**Finding the pressure that gives Ga2TeSe (P3m1) a chosen volume per atom**

For Ga2TeSe (P3m1), the pressure is to be found at which the volume per atom comes to 23.8 Å³ ± 0.2 Å³. Each setting is calculated with PBE+D3(BJ) in GPAW. We can perform runs at 0, 2, 4 and 6 GPa, but at no other settings.

At 0 GPa, the starting point, the calculation gives 27.2 Å³. The value so far is too high. Since pressure lowers the volume per atom, the next run moves to 4 GPa, which gives 24.6 Å³. A straight line through the last two runs reaches the target at about 5.2 GPa. The nearest available setting is 6 GPa, which gives 23.8 Å³. The deviation from the target is now within the tolerance. The search therefore ends after three runs.

For reference, every run from the steps above is collected here in the order it was made.

```
pressure (GPa)  volume per atom (Å³)
0                               27.2
4                               24.6
6                               23.8
```